# A target effective hole mass among crystals that contain germanium

The target is an effective hole mass of 0.217 mₑ, with a tolerance of 0.050 mₑ. There are 10 crystals that contain germanium to choose from. Each effective hole mass comes from an r2SCAN calculation in the unnamed code. The table below lists the minimum direct gap of each candidate. These values come from earlier calculations.

| candidate | minimum direct gap (eV) |
|---|---|
| Al4GeSb2Se (I-42m) | 1.1 |
| SiGe (P2_1/m) | 0.9 |
| MgZn2Ge3O6 (P3m1) | 0.6 |
| Si3GeO8 (C2/m) | 4.9 |
| GeSnO4 (Cmmm) | 1.8 |
| Lu2GeTe (I-42d) | 0.7 |
| GeSe2 (P6_222) | 0.4 |
| ZrGeO4 (P2_1/c) | 3.2 |
| SiGeO4 (Cmmm) | 4.1 |
| GeS2 (P6_222) | 1.3 |

For crystals that contain germanium, earlier data link minimum direct gap and effective hole mass. A larger minimum direct gap mostly comes with a larger effective hole mass. The search follows this link.

1. Candidate one is MgZn2Ge3O6. Its calculated effective hole mass is 0.979 mₑ.
2. The value exceeds the target. The search moves to a smaller minimum direct gap. GeSe2 has 0.4 eV and gives 0.231 mₑ.

This matches the target of 0.217 mₑ within the tolerance. The search ends with this crystal.